Finding the strain along [010] under uniaxial stress that gives TaSbO5 (Pm) a chosen band gap

For TaSbO5 (Pm), what strain along [010] under uniaxial stress gives a band gap of 0.749 eV within 0.020 eV? Calculations with PBE, done in VASP, will tell us. The available settings are 0, +1.2, +2.4 and +3.6 %. Any answer therefore has to be one of these values.

To start, we try 0 %, which gives 1.035 eV.

With the starting setting at one extreme and its result too high, the remaining options all lay in one direction. Following that direction, +2.4 % was run next and gave 0.746 eV. That is close enough to the target of 0.749 eV, and no further runs were needed. In total the search took two runs.